A search through crystals that contain gold for a given basal-plane phonon-limited resistivity at 300 K

One of 10 crystals that contain gold is wanted with a basal-plane phonon-limited resistivity at 300 K of 5 μΩ cm, within 1 μΩ cm. Candidates are calculated one at a time with PBEsol, using the unnamed plane-wave code.

Previous calculations supply the starting point here, namely the Fermi velocity of each candidate:

<table>
<tr><th>candidate</th><th>mean Fermi velocity (×10⁵ m/s)</th></tr>
<tr><td>InAuPd2 (P4/mmm)</td><td>6.4</td></tr>
<tr><td>Ag3Au (I4/mmm)</td><td>12.9</td></tr>
<tr><td>Ag2AuSn (P-3m1)</td><td>11.2</td></tr>
<tr><td>NaAu2 (P6/mmm)</td><td>12.7</td></tr>
<tr><td>InAgAu2 (I-4m2)</td><td>10.9</td></tr>
<tr><td>InAuPtSn (P3m1)</td><td>8.8</td></tr>
<tr><td>InNiAu2 (P4/mmm)</td><td>5.3</td></tr>
<tr><td>YAu2 (I4/mmm)</td><td>6.6</td></tr>
<tr><td>InAuPdSb (P3m1)</td><td>8.5</td></tr>
<tr><td>InCuAu2 (P4/mmm)</td><td>11.8</td></tr>
</table>

In earlier calculations on crystals that contain gold, a higher Fermi velocity has mostly been accompanied by a lower basal-plane phonon-limited resistivity at 300 K, which gives the search a sensible direction.

First in line is InAuPtSn, with a calculated basal-plane phonon-limited resistivity at 300 K of 8 μΩ cm. Being too high, the result points towards a higher Fermi velocity, so InAgAu2 is tried next. Its Fermi velocity is 10.9 ×10⁵ m/s, and it yields 7 μΩ cm. The value lies above the target. A higher Fermi velocity is needed, and NaAu2, with 12.7 ×10⁵ m/s, gives 5 μΩ cm. This is within the tolerance of the target value, so this crystal is the answer.